## Volume per atom of LaLuAl2O6 (P4/mmm) as a function of pressure

We sought the pressure at which the volume per atom of LaLuAl2O6 (P4/mmm) reaches 10.049 Å³ within 0.010 Å³, using PBEsol calculations in VASP. Calculations are available only at the following settings: 0, 1.5, 3 and 4.5 GPa.

We began at 0 GPa, which yields 10.180 Å³. It is known that pressure lowers the volume per atom. As the value so far was too high, the search moved to 3 GPa, where the result was 10.043 Å³. This agrees with the target of 10.049 Å³ within the tolerance, and the search ends after two runs. Interpolation between the calculated points places the exact value of 10.049 Å³ near 2.87 GPa.